## Setting the volume per atom of MoTeSe (P-6m2) by variation of biaxial strain in the (0001) plane

Target for this series: a volume per atom of 22.08 Å³ for MoTeSe (P-6m2), within 0.05 Å³, by adjusting the biaxial strain in the (0001) plane. Calculations are done with PBE+D3(BJ) in GPAW. Only the settings -1, 0, +1 and +2 % were available for the calculations.

At 0 %, the result was 21.70 Å³. It is known that stretching a crystal usually gives it more volume. As the present value is too low, the search moved to +1 %, which gave 22.05 Å³. The result agrees with the target of 22.08 Å³ within the tolerance, so no further runs are needed. The search took two runs.